Suppose we need the maximum zone-centre phonon frequency without LO shift of SiC (zinc blende) to be 818.7 cm⁻¹, within 2.0 cm⁻¹. Calculations with PBE in the unnamed code tell us which biaxial strain in the (001) plane achieves this. Calculations are available only at the following settings: -3, -2, -1 and 0 %.

A first calculation at -2 % yields 802.8 cm⁻¹.
This is too low, and from one run alone we cannot tell which way to go. A second run at -1 % gives 788.7 cm⁻¹.
A straight line through the last two runs reaches the target at about -3.1 %. The nearest available setting is -3 %, which gives 817.4 cm⁻¹.
The result lies within the tolerance of the target value, so no further runs are needed.

Each run mentioned above appears in the table that follows, listed in the sequence in which it was made.

| strain (%) | max. phonon at Γ, no LO shift (cm⁻¹) |
|---|---|
| -2 | 802.8 |
| -1 | 788.7 |
| -3 | 817.4 |